One candidate at a time, PBEsol runs in SIESTA look for a crystal among 16 crystals that contain zinc with a density of 4.39 g/cm³, within 0.10 g/cm³.

The table gives the known mean atomic mass for every candidate.

| candidate | structure | mean atomic mass (u) |
|---|---|---|
| Zn2CdSe3 | P3m1 | 80 |
| ZnIn2Se4 | I-4 | 87 |
| Zn6Te3SeS2 | Cm | 77 |
| ZnBeO2 | Pmn2_1 | 27 |
| Zn3Cd2O5 | R3m | 50 |
| KLiZnS2 | I-4m2 | 35 |
| Zn3HgSe2S2 | Amm2 | 77 |
| CdZnS2 | P3m1 | 60 |
| Mg2Zn2SeS3 | Cm | 44 |
| Mg3ZnO4 | I4/mmm | 25 |
| ZnCuSi | P-62m | 52 |
| ZnSeO4 | F-43m | 35 |
| Zn2GaIn3O8 | R-3m | 48 |
| ZnCd3SeS3 | R3m | 72 |
| ZnSnTe2 | R-3m | 110 |
| ZnPdPb2O6 | R3 | 68 |

Since a higher mean atomic mass has mostly meant a higher density for crystals that contain zinc in earlier results, the next candidate is picked by its mean atomic mass. Zn6Te3SeS2 comes first. Its density is 5.18 g/cm³. The result is too high. Next comes CdZnS2, whose mean atomic mass is lower (60 u). It gives 4.50 g/cm³. A straight line through the last two results puts the target at a mean atomic mass of about 57 u. Of those left, ZnCuSi comes nearest (52 u) and gives 6.28 g/cm³. ZnCuSi breaks the rule of thumb and moves away from the target. Since mean atomic mass is not all that counts, the search goes on. To come down, the next choice is Mg3ZnO4, whose mean atomic mass of 25 u is lower. It gives 4.39 g/cm³. That matches the target of 4.39 g/cm³, so this is the crystal sought, found after four runs.